The question was which of 14 crystals that contain silicon had a maximum zone-centre phonon frequency without LO shift of 653.0 cm⁻¹, within 20.0 cm⁻¹. The maximum zone-centre phonon frequency without LO shift was calculated for one candidate at a time with MACE-MPA-0 in MACE 0.3.16. Earlier calculations had provided the volume per atom for every candidate. These values are given in the following table.

```
candidate   structure  volume per atom (Å³)
Ga2In2SiO8       C2/m                 12.46
PdPtIr2Si4         Pm                 14.77
NiPtRu2Si4         Pm                 13.79
Si11Ge             Cm                 20.78
IrRuSi4          R-3m                 15.52
ZrSiC2            R3m                 13.44
MgAg2SiSe4        I-4                 25.87
Y2TiSiO7           Cm                 14.32
HfTi2SiO8        C2/m                 10.39
Ti2NiSi6         Immm                 15.32
ZrSiC2           Pmm2                 12.03
Si7Sn5           P3m1                 26.31
CdSiTeC          P3m1                 22.34
Mg2SiSnP4          C2                 23.11
```

In selecting candidates, I relied on the trend found earlier for crystals that contain silicon: those with a larger volume per atom mostly showed a lower maximum zone-centre phonon frequency without LO shift.

The calculation for MgAg2SiSe4, the first candidate, gave 364.2 cm⁻¹. As the result lay below the target, IrRuSi4 was taken next for its smaller volume per atom of 15.52 Å³, and it gave 329.3 cm⁻¹. The calculation for IrRuSi4 did not follow the rule of thumb and led away from the target, so the volume per atom was not the only factor. Further candidates were then tried. Since the result was too low, the next candidate was chosen with a smaller volume per atom. This was HfTi2SiO8 (10.39 Å³), which gave 801.3 cm⁻¹. A linear estimate from the last two results put the target near a volume per atom of 12.00 Å³. The closest remaining candidate was ZrSiC2 (Pmm2) (12.03 Å³), which gave 819.2 cm⁻¹. With ZrSiC2 (Pmm2), the value moved further from the target, against expectation. This indicated that other factors besides the volume per atom played a part, and the search continued. Since the result was too high, the next candidate was chosen with a larger volume per atom. This was Ti2NiSi6 (15.32 Å³), which gave 332.3 cm⁻¹. From the last two results, a straight line suggested a volume per atom of about 13.15 Å³. Among those left, ZrSiC2 (R3m) was nearest at 13.44 Å³, and its result was 657.4 cm⁻¹. With this result the crystal being looked for had been found, after six runs.